A wanted ionisation energy among single layers

The search covers 13 single layers. Goal: an ionisation energy of 6.534 eV, within 0.100 eV. Each candidate is run separately with PBE+D3(BJ) in Quantum ESPRESSO. For each candidate, earlier calculations have already given the band gap:

```
candidate  band gap (eV)
MgSn2O3             2.40
GeSn3Se8            0.42
LiIO4               2.51
LiClO4              5.89
SiS2                3.28
Mg4H2O5             2.61
BiSbS2I2            1.74
CdGeCl6             2.59
P                   0.72
MgAl2H8             4.68
BiSb5Te9            0.78
LiBrO4              3.20
SiGeP2              1.59
```

Earlier results for single layers show that a larger band gap mostly goes with a higher ionisation energy. This guides the choice.

To begin, SiGeP2 was calculated. It gives 5.689 eV. Below target, so MgSn2O3 is chosen for its larger band gap of 2.40 eV. It yields 4.875 eV. Against the tendency, MgSn2O3 landed further from the target. Clearly band gap alone does not decide. To bring the value up, the next candidate has a larger band gap: MgAl2H8 (4.68 eV). It returns 7.835 eV. A straight line through the last two results puts the target at a band gap of about 3.68 eV. Closest among those left is SiS2 (3.28 eV), which gives 6.474 eV. The search ends here, after four runs. This crystal is the one sought.